Determination of the strain along [001] under uniaxial stress at which ZrHfTe2Se2 (P2/m) attains a specified uniaxial stress

At which strain along [001] under uniaxial stress does the uniaxial stress of ZrHfTe2Se2 (P2/m) come to 2.209 GPa, to within 0.200 GPa? This is answered here by r2SCAN+D3(BJ) calculations using the unnamed code. Only the settings -2.4, -1.2, +1.2 and +2.4 % can be used for runs.

A first calculation is made at −1.2 %, with the result −1.134 GPa.

So far the value is too low. It is known that more stretching needs more tensile stress, and the search is therefore moved to +1.2 %, where 1.078 GPa results.

The last two runs, joined by a straight line, put the target at roughly +2.4 %. The run is made at +2.4 %, the nearest available setting, and gives 2.136 GPa.

The tolerance is met, and no further runs are needed. In all, three runs were made.